HfSiO4 (P2_1): setting the volume per atom by biaxial strain in the (001) plane

The question is which biaxial strain in the (001) plane brings the volume per atom of HfSiO4 (P2_1) to 20.77 Å³, within 0.06 Å³. Calculations with PBEsol in the unnamed plane-wave code answer it. The set of possible settings is limited to -3, -2, -1 and 0 %.

First setting: -1 %. Result: 20.38 Å³.

The value so far is too low. It is known that stretching a crystal usually gives it more volume. This points to 0 %. The run there gave 20.78 Å³. The value falls inside the tolerance. The search took two runs in all.